**Finding the thickness of a film with (110) faces that gives InP (zinc blende) a set electron affinity**

Target: an electron affinity of 3.683 eV for InP (zinc blende), within 0.030 eV. Calculations with PBEsol in VASP search over thickness of a film with (110) faces. The search is limited to runs at 4.2, 8.4, 12.5 and 16.7 Å.

The search starts at 16.7 Å and gets 4.198 eV. The first run used the extreme setting and gave a value that is too high, so only settings on one side remain. The next is 12.5 Å, which gives 4.103 eV. Right direction, too short a step. The next run, at 8.4 Å, gives 3.957 eV. The step helped but fell short. A run further on, at 4.2 Å, yields 3.681 eV. That meets the target of 3.683 eV within tolerance. The search stops here, after four runs.